The task is to determine the share of Lu replaced by La that brings the mean nearest-neighbour distance of LuN (rock salt) to 2.5057 Å ± 0.0100 Å, by calculations with PET-OMat-S+D3(BJ) in UPET. Only the settings 0, 25, 50, 75 and 100 % can be computed.

At 0 %, the starting point, the result is 2.3566 Å. A value too low at the extreme setting leaves settings on one side only. Of these, 25 % comes next. Its result is 2.4376 Å. A straight line through the last two runs reaches the target at about 46 %. The nearest available setting is 50 %, which gives 2.5041 Å. The result of 2.5041 Å at 50 % lies within the tolerance. The search ends after three runs.